**Finding a crystal with a given elastic constant C11 among crystals that contain aluminium**

The aim was to find, among 10 crystals that contain aluminium, a crystal with an elastic constant C11 of 334.81 GPa within 20.00 GPa. Calculations used LDA in ABINIT 10.8.3, one candidate after another.

For each candidate, the volume per atom is known from earlier calculations, as shown in the following table.

```
candidate          volume per atom (Å³)
Al2InAsP2 (I-4m2)                22.188
Al2SbAs (P-4m2)                  25.208
Al2GaAsP2 (I-4m2)                20.568
GaAlN2 (R-3m)                     8.587
ScAl2N3 (I-4m2)                  11.323
Al2BAsP2 (I-4m2)                 17.513
ScAlN2 (R-3m)                     9.469
InAlN2 (R-3m)                    10.133
Al3SbAs2 (I-4m2)                 24.187
Al3As2P (I-4m2)                  21.453
```

The choice of candidates followed a trend from earlier results for crystals that contain aluminium. In these, the elastic constant C11 mostly falls as the volume per atom rises. We began with Al2SbAs, which gives 118.48 GPa. To raise the result, we chose Al2BAsP2, whose volume per atom is smaller (17.513 Å³). This gives 184.64 GPa. The value is too low. The next candidate, ScAl2N3, has a smaller volume per atom of 11.323 Å³ and gives 346.84 GPa. The result lies within the tolerance. This crystal is the one sought for a target of 334.81 GPa, found after three runs.